### Screening of crystals that contain tantalum for a wanted minimum direct gap

The search concerns 9 crystals that contain tantalum, of which one with a minimum direct gap of 4.144 eV (within 0.100 eV) is wanted. Each minimum direct gap is calculated separately with LDA in GPAW. The geometries were taken from an earlier relaxation with PBEsol. Each candidate is listed below with its mean atomic mass, known in advance.

```
candidate  structure  mean atomic mass (u)
Sr2TaAlO6       I4/m                    48
Ba2TaBiS6      Fm-3m                    86
TaHO3            R-3                    46
MgTaNbO6     P-42_1m                    44
TaNb3N4           C2                    64
Mg4Ta2O9       P-3c1                    40
Ta2O5           Pmm2                    63
TaNb2VO10         Pm                    41
Sr2ScTaO6       Pmm2                    50
```

The choice is guided by earlier results for crystals that contain tantalum, in which those with a higher mean atomic mass mostly have a smaller minimum direct gap.

A minimum direct gap of 2.429 eV is obtained for the first candidate, MgTaNbO6. This is too low, so a crystal with a lower mean atomic mass is taken next: Mg4Ta2O9, with 40 u. It gives 4.196 eV. The target value of 4.144 eV is reached with this crystal, after two runs in total.